Sought is the crystal among 10 crystals of space group Pnma with a minimum direct gap of 2.5 eV, within 0.1 eV. The minimum direct gap is calculated one candidate at a time with PBE+D3 in CP2K 2026.2. For each candidate, the volume per atom from previous calculations is shown in the table below.

```
candidate  volume per atom (Å³)
InSeBr                     31.5
SbSeBr                     29.8
SrCO3                      13.4
MgGeO3                      9.6
In2Se3                     30.4
Sb2S3                      24.8
Bi2Se3                     29.0
BiSCl                      26.5
InBiO3                     14.3
BiSBr                      28.1
```

The choice is guided by a trend seen in earlier results for crystals of space group Pnma: as the volume per atom rises, the minimum direct gap mostly falls.

The first candidate is Sb2S3, with a minimum direct gap of 1.2 eV. The result is too low. InBiO3, whose volume per atom is smaller at 14.3 Å³, follows and gives 2.4 eV. With two runs made in total, this crystal is identified as the one sought.